Target: a band gap of 0.340 eV (within 0.080 eV) among 16 crystals that contain indium. Candidates are calculated one at a time with r2SCAN+D4 using VASP 6.6.1. The crystal structures were relaxed beforehand with PBE.

Each candidate with its known mean atomic mass:

| candidate | mean atomic mass (u) |
|---|---|
| GaInSb2 (P3m1) | 107 |
| Li4GaIn3Se8 (R3m) | 67 |
| AlGa2In3Cu6O12 (P-31m) | 45 |
| In4SeS5 (C2) | 70 |
| InAg3 (Cu3Au type) | 110 |
| InAlSb2 (R3m) | 96 |
| AlIn3As4 (R3m) | 84 |
| In4AsP3 (P-43m) | 78 |
| AlGaIn2O6 (P-6m2) | 42 |
| Mg14InSb (P-6m2) | 36 |
| GaInCu2O4 (P-3m1) | 47 |
| AlInBi2 (R-3m) | 140 |
| InBSb2 (P-4m2) | 92 |
| GaInO3 (R32) | 47 |
| KInSe2 (I-42d) | 78 |
| AlGaIn2Sb4 (R3m) | 102 |

Earlier results for crystals that contain indium show that those with a higher mean atomic mass mostly have a smaller band gap. This trend guides the choice of candidates, and it applies only to crystals that contain indium.

First candidate: In4AsP3, giving 0.604 eV.

Too high: the search moves to a higher mean atomic mass, choosing InBSb2 (92 u). The result is 0.000 eV.

Drawing a straight line through the last two results gives a mean atomic mass near 84 u. AlIn3As4, with 84 u, is the closest left and gives 0.299 eV.

This crystal is the one sought, and the search ends after three runs.